For GaAlAs2 (R3m), find the pressure that gives a band gap of 0.946 eV, to within 0.008 eV. You compute each setting with LDA in CP2K. Only the settings 0, 0.5, 1, 1.5 and 2 GPa are available for runs.

A first calculation at 0 GPa gives 0.868 eV.
Since the first run sits at an end of the available range and falls short of the target, the search continues on the one side that is left. The next run uses 1 GPa and gives 0.947 eV.
That meets the target within the tolerance. The search ends here, after two runs.
If you interpolate between the runs, you get about 0.987 GPa for exactly 0.946 eV.